The transverse speed of sound is to be calculated with vdW-DF-cx in SIESTA, one crystal at a time, until one of 15 crystals that contain indium is found with a value of 2.143 km/s, within 0.100 km/s. Earlier calculations give the mean nearest-neighbour distance for every candidate, as the following table shows.

| candidate | mean nearest-neighbour distance (Å) |
|---|---|
| YIn3 (Cu3Au type) | 3.24 |
| Sc2GaInS6 (R3) | 2.49 |
| InSe (NiAs type) | 2.96 |
| InWO4 (Cmmm) | 1.99 |
| InP (zinc blende) | 2.57 |
| LiIn2Pt (Heusler) | 2.85 |
| ScIn3 (Cu3Au type) | 3.17 |
| In2AsP (P-4m2) | 2.61 |
| Li2InNi (F-43m) | 2.68 |
| LiIn2Rh (Heusler) | 2.81 |
| Sc2AlInN4 (P4/mmm) | 2.12 |
| LiIn2Ir (Heusler) | 2.82 |
| In2SbP (P-4m2) | 2.67 |
| In2CdSe4 (I-4) | 2.63 |
| ScInN2 (R-3m) | 2.27 |

Among crystals that contain indium, a larger mean nearest-neighbour distance has mostly gone together with a lower transverse speed of sound in earlier results. The search uses this as a guide.

1. InWO4 is calculated first, and its transverse speed of sound is 2.930 km/s.
2. Since the value is too high, the next crystal should have a larger mean nearest-neighbour distance. The choice is ScInN2, at 2.27 Å, and it yields 4.127 km/s.
3. ScInN2 takes the value further from the target, not closer, which shows that the mean nearest-neighbour distance is only part of the picture. The search carries on. Since the value is too high, the next crystal should have a larger mean nearest-neighbour distance. The choice is ScIn3, at 3.17 Å, and it yields 1.905 km/s.
4. The straight line through the two latest results reaches the target at a mean nearest-neighbour distance near 3.07 Å, so InSe, at 2.96 Å the nearest remaining choice, is calculated next. It gives 1.992 km/s.
5. A linear estimate from the last two results places the target near a mean nearest-neighbour distance of 2.60 Å. The closest remaining candidate is In2AsP, with 2.61 Å, which yields 2.298 km/s.
6. Assuming a linear relation through the last two results, the target corresponds to a mean nearest-neighbour distance of about 2.79 Å. The remaining candidate closest to this is LiIn2Rh, with a mean nearest-neighbour distance of 2.81 Å, and it yields 2.150 km/s.

With this the search is complete. This crystal meets the target of 2.143 km/s within the tolerance.